Matching the mean nearest-neighbour distance of Al5GaAs6 (Pmm2) to a target by changing the share of As replaced by P

The aim is to find the share of As replaced by P at which Al5GaAs6 (Pmm2) has a mean nearest-neighbour distance of 2.3663 Å, to within 0.0030 Å. Calculations use PET-OMAD-S in UPET. Calculations can be done at 0, 16.7, 66.7, 83.3 and 100 % only.

The first run, at 83.3 %, gives 2.3721 Å. The result exceeds the target. With one point the direction is unknown, so we try 16.7 %, which gives 2.4276 Å. We reverse direction and run at 100 %. The result is 2.3650 Å. That is close enough to 2.3663 Å. No further runs are needed. For exactly 2.3663 Å, interpolation between runs gives a setting of about 96.9 %.